Target band gap among crystals that contain gallium

This search looked among 12 crystals that contain gallium for one with a band gap of 0.53 eV, within 0.04 eV, calculating one candidate after another with revPBE+D3(BJ) in CP2K 2026.2. These calculations used structures relaxed previously with PBE+D3(BJ).

For all candidates the mean atomic mass was known in advance:

```
candidate          mean atomic mass (u)
Ga6TeSe3S2 (P321)                  70.6
Ga6Te2Se3S (P321)                  78.5
GaIn3Se4 (Cm)                      91.3
GaAuS2 (R3m)                       82.7
GaIn5Bi5Sb (Pmm2)                 150.9
Ga4TeSe3 (P3m1)                    80.4
Ga7InSe7S (P3m1)                   74.2
Ga3In3Te2Se4 (Cm)                  93.7
Ga2SeS (P-6m2)                     62.6
Ga2TeSe (P-6m2)                    86.5
Ga2SeS (R3m)                       62.6
GaIn3Se4 (Pm)                      91.3
```

For crystals that contain gallium, a higher mean atomic mass had mostly gone with a smaller band gap in earlier results, and this was used to decide which candidate to try.

The first candidate was Ga6Te2Se3S, with a band gap of 0.68 eV.

This was too high, so a crystal with a higher mean atomic mass came next: Ga2TeSe, whose mean atomic mass was 86.5 u. It gave 0.18 eV.

A linear estimate from the last two results pointed to a mean atomic mass of about 80.9 u. The nearest remaining candidate was Ga4TeSe3 (80.4 u), which gave 0.50 eV.

This was the crystal that was sought, and the search stopped after three runs.